Searching crystals that contain carbon for a chosen maximum zone-centre phonon frequency without LO shift

Our target is a maximum zone-centre phonon frequency without LO shift of 647.4 cm⁻¹, with a tolerance of 20.0 cm⁻¹, somewhere among 14 crystals that contain carbon. We calculate the candidates one by one with SevenNet-0 in SevenNet 0.13.0. The table below lists the mean nearest-neighbour distance of every candidate, as known from earlier calculations.

```
candidate,structure,mean nearest-neighbour distance (Å)
Nb4CN3,Cmmm,2.195
Mn6GaSnC2,P4/mmm,2.088
Ti3TaC4,Pm-3m,2.188
Si7Ge4SnC4,P3m1,2.124
Hf5AlSiC3,R3m,2.397
TiSiC2,Cm,1.937
ZrSi5Ge3C3,P3m1,2.092
Ta2Nb4C3,Cm,2.194
ZrCoBC,P4/nmm,1.852
AlMo4P2C,P-3m1,2.343
HfTi3CN3,P4mm,2.108
Zr2NbCN2,P-3m1,2.285
SiSn2CO8,Cmmm,1.679
Zr2VCN2,P-3m1,2.230
```

To choose the next candidate, the workflow relies on earlier results for crystals that contain carbon: in these, a larger mean nearest-neighbour distance mostly comes with a lower maximum zone-centre phonon frequency without LO shift.

First up is Zr2NbCN2, with a result of 512.8 cm⁻¹.

That is too low, so the next candidate has a smaller mean nearest-neighbour distance: Zr2VCN2, with 2.230 Å. It gives 516.9 cm⁻¹.

Too low, so we choose a smaller mean nearest-neighbour distance. The next candidate is Ti3TaC4 (2.188 Å), which gives 640.0 cm⁻¹.

Its result is within the tolerance, so the search stops here with this crystal as the answer.